The question is which of 9 crystals that contain magnesium has an effective electron mass within 0.01 mₑ of 0.12 mₑ. PBEsol calculations in VASP are done for one candidate at a time.

For each candidate, the minimum direct gap is already known from earlier calculations and is shown in the table.

| candidate | minimum direct gap (eV) |
|---|---|
| BaCaMg4Bi4 (P2/m) | 0.4 |
| Mg2GaAuS4 (I-42m) | 1.5 |
| Mg2SeS (R3m) | 2.6 |
| CsKMgTe2 (P-4m2) | 1.5 |
| MgHfO3 (Pnma) | 4.5 |
| Mg3Zn2CdSe6 (P3m1) | 1.2 |
| MgCdW2O8 (P2) | 3.1 |
| MgZn4S5 (I-4) | 2.3 |
| MgCd4Te5 (I-4m2) | 0.9 |

Among crystals that contain magnesium, a larger minimum direct gap has mostly gone together with a larger effective electron mass in earlier results, and the choice was made accordingly.

For the first candidate, BaCaMg4Bi4, the result is 0.04 mₑ. The value is under the target. Next is Mg3Zn2CdSe6, whose minimum direct gap is larger, at 1.2 eV. The result is 0.12 mₑ. This crystal is therefore the one that was looked for.